## Screening films that contain nitrogen for a target minimum direct gap

Which of these 10 films that contain nitrogen has a minimum direct gap of 3.03 eV, within 0.10 eV? We calculate the minimum direct gap one candidate at a time, using PBEsol in the unnamed plane-wave code. The candidates and their mean nearest-neighbour distance, as found in earlier calculations, are as follows.

| candidate | crystal structure | film | mean nearest-neighbour distance (Å) |
|---|---|---|---|
| Li2SnN2(11-20) | P-3m1 | 9.8 Å | 2.06 |
| Al3InN4(11-20) | P3m1 | 6.4 Å | 1.86 |
| Hf2CN4(10-11) | P-3m1 | 11.3 Å | 1.71 |
| MgZn2N2(10-11) | P-3m1 | 7.7 Å | 2.07 |
| GaIn3AsN3(11-20) | P3m1 | 3.6 Å | 2.04 |
| In4As2PN(11-20) | R3m | 10.2 Å | 2.41 |
| SiGeN2O(100) | P2_1 | 9.6 Å | 1.68 |
| NaPN2(110) | I-42d | 8.8 Å | 1.80 |
| Sc3InN4(11-20) | R-3m | 8.0 Å | 2.14 |
| Mg3N2(11-20) | R-3c | 5.4 Å | 2.02 |

The choice follows a trend seen in earlier results. For films that contain nitrogen, those with a larger mean nearest-neighbour distance mostly have a smaller minimum direct gap.

GaIn3AsN3(11-20) is calculated first and gives 1.43 eV.

Too low, so we look for a smaller mean nearest-neighbour distance. Hf2CN4(10-11) has 1.71 Å. It gives 2.79 eV.

The result is below target. We move to a smaller mean nearest-neighbour distance and pick SiGeN2O(100) (1.68 Å). Result: 3.03 eV.

This crystal fits the target 3.03 eV. The search ends here, after three runs.